At which biaxial strain in the (0001) plane does the volume per atom of ScMn2InO6 (P-3m1) attain 11.052 Å³, within a tolerance of 0.020 Å³? This question is addressed by PBEsol calculations in VASP. Calculations could be carried out only at -3.6, -2.4, -1.2 and 0 %.

We begin at 0 %, which gives 11.189 Å³. The value obtained so far is too high. Since stretching a crystal usually gives it more volume, the next run used -2.4 %, which gave 10.905 Å³.

A linear estimate from the last two runs gives about -1.2 %. The nearest setting that can be used is -1.2 %, yielding 11.049 Å³. The value thus meets the target of 11.052 Å³ within the stated tolerance, and the search ends here after three runs.